The aim here is to find, among 10 films that contain oxygen, one with an electron affinity of 5.97 eV to within 0.10 eV. Each candidate is calculated in turn using PBEsol in GPAW. For reference, the following table lists the band gap of each candidate, taken from earlier calculations.

```
candidate            crystal structure                    film  band gap (eV)
Ba2CaMoO6(110)                   Fm-3m                   8.8 Å          1.880
RbTlO(100)                      P4/nmm                   7.6 Å          0.795
HfMoO5(100)                     Pmn2_1                   3.8 Å          2.287
YScO3(100)                        C2/m                  11.6 Å          3.697
CdO(100)                      P4_2/mnm                   9.2 Å          0.325
Ge2SnO6(001)                      C2/c                  10.6 Å          1.208
Mg5Zn3Sn2O10(11-20)                  –  8 Å, Sn at the surface          2.411
Ti3Pb2O8(110)                     C2/m                  16.0 Å          1.910
Ba2SnO4(001)                    I4/mmm                   6.6 Å          2.368
TiO2(110)                     I4_1/amd                   6.7 Å          2.208
```

Looking at earlier results for films that contain oxygen, a larger band gap usually comes with a smaller electron affinity. The search makes use of this. We begin with TiO2(110), whose electron affinity comes out as 4.33 eV. Since the result is below the target, the next candidate should have a smaller band gap. We pick Ge2SnO6(001) (1.208 eV), which gives 6.04 eV. It therefore matches the target of 5.97 eV, and the search is complete.